Sought is the share of As replaced by Sb at which Al2Ga4As3P3 (Cm) has a mean nearest-neighbour distance of 2.467 Å, within 0.003 Å. Calculations with PBE in VASP 6.6.1 are used. Results can be obtained at 0, 33.3, 66.7 and 100 % and at no intermediate or additional settings.

A first run is made at 0 %, giving 2.410 Å. A result below the target was obtained at the very first setting, which lay at one end of the range. Only one direction was therefore left open, and 66.7 % was run next, giving 2.449 Å. From a straight line through the last two results, the target is expected at about 97 %. The run at 100 %, the nearest possible, gives 2.466 Å. With this, 2.467 Å is matched within the tolerance after three runs, and the search is closed.